C (diamond): which strain along [111] under uniaxial stress gives a density of 3.604 g/cm³, to within 0.008 g/cm³? Calculations with MS0 in VASP 6.6.1 should answer this. We are restricted to -2.4, -1.2, 0, +1.2 and +2.4 %. Any other setting cannot be run.

At -2.4 % the result is 3.626 g/cm³. The result is too high, and stretching a crystal usually lowers its density. Moved to -1.2 % accordingly, which gives 3.587 g/cm³. Search ended without a match. The target (3.604 g/cm³) falls between the results for -2.4 % and -1.2 %, which are adjacent settings, yet both are outside tolerance. -1.2 % comes nearest with 3.587 g/cm³. Linear interpolation puts the target at roughly -1.7 %.